Which of 11 crystals of four elements has a formation energy of -0.75 eV/atom, within 0.10 eV/atom? I calculated the formation energy with r2SCAN in VASP, one candidate at a time.

I started from earlier calculations, which provide the volume per atom of every candidate, as listed below.

```
candidate    structure  volume per atom (Å³)
Ba3CaNb2O9    P6_3/mmc                  15.6
Hf2Mo2CN3         R-3m                  11.0
CsRbPt3S4         Cmmm                  26.5
MgHgTeSe           R3m                  30.9
YScInN3             Cm                  13.0
ZnCd3Te3Se         R3m                  31.9
V3W2MoSi3         I4mm                  13.9
NbPtIrW5          Pmm2                  15.9
Ti2MoCN2          I4mm                   9.9
AgBi3As2Te2      P-4m2                  36.4
BaSrHf2O6         Cmcm                  14.0
```

Among crystals of four elements, earlier results suggest that a larger volume per atom mostly goes with a higher formation energy. That gave me a way to choose.

First up is AgBi3As2Te2, with a formation energy of 0.10 eV/atom. The result is above the target, so I picked MgHgTeSe, whose volume per atom is smaller at 30.9 Å³. It gives -0.74 eV/atom. This crystal fits the target of -0.75 eV/atom, and I stopped there after two runs.